Calculations with BEEF-vdW in VASP 6.6.1 are run on 11 crystals that contain indium, one after the other, until one has a minimum direct gap of 0.66 eV within 0.06 eV.

For each candidate, the volume per atom from earlier calculations is shown in the table.

| candidate | structure | volume per atom (Å³) |
|---|---|---|
| Al3InP4 | Amm2 | 22.2 |
| Al3InAs4 | Amm2 | 25.2 |
| AlIn4P5 | R3m | 25.5 |
| AlGaIn2Te4 | I-42m | 32.8 |
| AlGaIn2S4 | I-42m | 24.6 |
| InO | I4/mmm | 19.3 |
| Al3InSb4 | Amm2 | 32.1 |
| InTe | I4/mcm | 35.3 |
| AlGaIn2P4 | P-4m2 | 23.6 |
| Al3InN4 | Amm2 | 12.0 |
| GaInP2 | P3m1 | 23.9 |

For crystals that contain indium, a larger volume per atom mostly goes with a smaller minimum direct gap. The choice of candidate follows this.

A first calculation on AlGaIn2P4 gives 1.17 eV.

This is too high. A crystal with a larger volume per atom is next: Al3InSb4, with 32.1 Å³. It gives 0.63 eV.

This is the crystal sought. The search ends after two runs.